## Matching a target transverse speed of sound within a set of crystals that contain tungsten

Using PET-OMat-S in UPET 0.3.1, we work through 9 crystals that contain tungsten, one at a time, in search of a transverse speed of sound of 2.5 km/s within 0.1 km/s. Previous calculations already determine the volume per atom for every candidate, which the table summarises.

| candidate | structure | volume per atom (Å³) |
|---|---|---|
| NbPdW2Si5 | Cm | 14.488 |
| NbW8 | I4/mmm | 16.372 |
| TaNbW2Si5 | Cm | 15.037 |
| TaWSi2C4 | P3m1 | 12.053 |
| Ba2CuWSe6 | I4/m | 26.598 |
| Ti2Al12WMo | P4/mmm | 15.415 |
| Ag3W5 | C2/m | 16.585 |
| NbReW2 | P4mm | 16.375 |
| TaW4 | Fmmm | 16.512 |

For crystals that contain tungsten, earlier results link a larger volume per atom to a mostly lower transverse speed of sound, and the search relies on this link.

1. We begin with Ti2Al12WMo, which gives 4.1 km/s.
2. Since the result is too high, the next candidate has a larger volume per atom. We choose Ag3W5 (16.585 Å³) and obtain 1.6 km/s.
3. The last two results, joined by a straight line, point to a volume per atom of about 16.164 Å³. Among the candidates left, NbW8 with 16.372 Å³ is nearest, and its result is 2.7 km/s.
4. The result is too high. A larger volume per atom points to TaW4, with 16.512 Å³, and the calculation gives 2.5 km/s.

The result matches the target within the tolerance, which identifies this crystal as the one sought.